A search over strain along [010] under uniaxial stress for a chosen density of Ta2Nb2TeC2S (Pmm2)

The aim was to find the strain along [010] under uniaxial stress at which the density of Ta2Nb2TeC2S (Pmm2) reached 10.09 g/cm³, within 0.01 g/cm³. This was done with PBE calculations in GPAW. Runs were possible at 0, +1, +2 and +3 % and at no intermediate or further settings.

The first value obtained, at +3 %, was 10.06 g/cm³. The value so far was too low. Since stretching a crystal usually lowers its density, the next run used +2 %, which gave 10.09 g/cm³. The search was therefore finished, having reached 10.09 g/cm³ within the tolerance.